In this section I look for the pressure that brings the volume per atom of ScInGe2Te5 (P3m1) to 27.72 Å³, within 0.10 Å³, with calculations done in VASP 6.6.1 at the rev-vdW-DF2 level. Only the settings 0, 1, 2 and 4 GPa were available for the runs.

I started with a run at 0 GPa, which gives 29.15 Å³. Physics gives a clear hint here: pressure lowers the volume per atom. With the value too high, the next setting to try was 2 GPa, and it produced 27.68 Å³. That is within the tolerance, so this run concluded the search. From interpolation between the runs, the setting that gives exactly 27.72 Å³ is about 1.95 GPa.